Which of these 12 carbon-doped crystals that contain nitrogen has a maximum gap near the Fermi level of 3.74 eV, within 0.10 eV? We calculate the maximum gap near the Fermi level for one candidate at a time, using LDA in VASP. Here is the distance to the site's neighbours for each candidate, as found in earlier calculations:

```
candidate  crystal structure                            defect  mean distance to neighbours (Å)
ScGaN2                  R-3m         C-doped, cell of 28 atoms                             2.17
Si9Ge3N16                 P1         C-doped, cell of 28 atoms                             1.82
MgGeN2                Pna2_1         C-doped, cell of 32 atoms                             2.02
AlIn3N4                 P3m1         C-doped, cell of 32 atoms                             2.13
Ga3AlN4                 P3m1         C-doped, cell of 32 atoms                             1.94
BN                  wurtzite         C-doped, cell of 36 atoms                             1.57
ZrBrN                      –  C-doped, sheet, cell of 24 atoms                             2.15
GaAl3N4                 P3m1         C-doped, cell of 32 atoms                             1.94
Ge2SiN4                   Pm         C-doped, cell of 28 atoms                             1.85
Si3N4                  I-43d         C-doped, cell of 28 atoms                             1.81
GaAlN2                 P-4m2         C-doped, cell of 32 atoms                             1.94
ScAlInN3                P3m1         C-doped, cell of 24 atoms                             2.17
```

We can use a trend seen in earlier results for carbon-doped crystals that contain nitrogen. Those with a larger distance to the site's neighbours mostly have a smaller maximum gap near the Fermi level, which tells us where to look.

We begin with C-doped Ga3AlN4, and the result is 2.25 eV. That is too low, so next we try a crystal with a smaller distance to the site's neighbours: C-doped Si3N4, whose distance to the site's neighbours is 1.81 Å. It gives 2.53 eV. Since the result is too low, the next candidate should have a smaller distance to the site's neighbours. We take C-doped BN (1.57 Å) and get 4.44 eV. Here the search comes to an end without a hit. To see why, look at the range: based on what we have computed and the rule behind the search, the distance to the site's neighbours should sit between 1.57 Å and 1.81 Å. Every candidate still left lies outside it. Of the crystals we did compute, C-doped BN came closest, with 4.44 eV.